# Biaxial strain in the (001) plane as a handle on the phonon-limited resistivity at 300 K of ZrC (rock salt)

In this exercise, the biaxial strain in the (001) plane is varied until the phonon-limited resistivity at 300 K of ZrC (rock salt) lies within 0.20 μΩ cm of 16.17 μΩ cm. The phonon-limited resistivity at 300 K is calculated with PBEsol in the unnamed plane-wave code. The settings that can be run are 0, +0.75, +1.5 and +2.25 %, and nothing in between.

The first run, at +2.25 %, gives 19.15 μΩ cm.

Since the starting setting was an extreme one and its result came out too high, the search can only move in one direction. Trying +1.5 % gives 18.14 μΩ cm.

Drawing a straight line through the last two results gives an estimate of about +0.04 %. We run at 0 %, the nearest available setting, and get 16.11 μΩ cm.

With this, the result is within the tolerance and we stop after three runs.